Which of 12 crystals that contain indium has a minimum direct gap of 1.9 eV, within 0.1 eV? We answer this by calculating the minimum direct gap with GLLB-SC in GPAW, one candidate after the other. We did not relax the structures with the same method: that step was done with PBE.

Each candidate's mean atomic mass is known in advance. The values are:

| candidate | structure | mean atomic mass (u) |
|---|---|---|
| AlInP2 | P-4m2 | 51 |
| InAlSb2 | R3m | 96 |
| ZnIn2Se4 | I-4 | 87 |
| Al2InN3 | P3m1 | 35 |
| LiInTeSe | I2_12_12_1 | 82 |
| Y2GaInN4 | P-42m | 52 |
| Sc2InN3 | C2/m | 41 |
| In2O3 | R3m | 56 |
| AlGa6InP8 | Pm | 50 |
| YInSiGeO7 | P1 | 38 |
| Al3In2As3P2 | Cm | 60 |
| AlGa2InP4 | Pm | 51 |

To choose the next candidate, the workflow relies on earlier results for crystals that contain indium: in these, a higher mean atomic mass mostly comes with a smaller minimum direct gap.

1. The search begins with AlGa6InP8, whose minimum direct gap is 2.3 eV.
2. That is too high, so the next candidate has a higher mean atomic mass: In2O3, with 56 u. It gives 2.4 eV.
3. Against the rule of thumb, In2O3 takes us further from the target. Clearly other factors matter besides the mean atomic mass, so the search continues. Since the value is too high, we pick LiInTeSe, whose mean atomic mass is higher at 82 u. The calculation gives 2.6 eV.
4. Here the rule of thumb fails: the result for LiInTeSe lies further from the target. The mean atomic mass is only part of the picture, and the search continues. Since the value is too high, we pick InAlSb2, whose mean atomic mass is higher at 96 u. The calculation gives 0.7 eV.
5. From a straight line through the last two points, the target should lie near a mean atomic mass of 87 u. Among the remaining candidates, ZnIn2Se4 (87 u) is closest, and it yields 1.9 eV.

Its result is within the tolerance, so the search stops here with this crystal as the answer.